**A target density of states near the Fermi level among crystals of space group Pm-3m**

To find a crystal with a density of states near the Fermi level of 0.757 states/eV per atom, within 0.020 states/eV per atom, among 11 crystals of space group Pm-3m, we calculate the density of states near the Fermi level of the candidates one by one, with WC in GPAW 26.7.0. Before choosing, we list the volume per atom of each candidate, which earlier calculations have already provided.

| candidate | volume per atom (Å³) |
|---|---|
| Ge | 19.14 |
| Lu3InC | 20.98 |
| GaFe3N | 10.16 |
| Cr3GaN | 10.88 |
| GaCd3N | 18.78 |
| ZnFe3C | 10.47 |
| Sn | 27.83 |
| ZnCo3C | 10.14 |
| GaCo3N | 10.25 |
| Mn3AlC | 10.74 |
| Sc3InN | 17.21 |

Among crystals of space group Pm-3m, a larger volume per atom has mostly gone with a lower density of states near the Fermi level in earlier results. We use this to decide which candidate to try. The search begins with ZnFe3C, whose density of states near the Fermi level turns out to be 0.698 states/eV per atom. Too low. The next candidate, ZnCo3C, has a smaller volume per atom of 10.14 Å³ and gives 0.756 states/eV per atom. The search is complete after two runs, since this crystal meets the requirement.